## On the strain along [100] under uniaxial stress required for a given maximum zone-centre phonon frequency without LO shift of Al2GaInN4 (I-4)

The aim is to find the strain along [100] under uniaxial stress at which the maximum zone-centre phonon frequency without LO shift of Al2GaInN4 (I-4) equals 728.78 cm⁻¹, within a tolerance of 0.60 cm⁻¹. The calculations use r2SCAN+D3(BJ)-ATM in the unnamed plane-wave code. The set of settings at which calculations were possible is limited to -2.4, -1.2, 0, +1.2 and +2.4 %.

Calculated at 0 %, the value is 725.80 cm⁻¹.

This falls below the target. A second calculation, at +2.4 %, is needed to determine the direction of change, and it gives 719.48 cm⁻¹.

On a linear estimate from the last two points, the target should be reached at roughly -1.1 %. At -1.2 %, the nearest setting available, the calculation gives 728.54 cm⁻¹.

Since this agrees with the target of 728.78 cm⁻¹ to within the tolerance, the search concludes after three runs.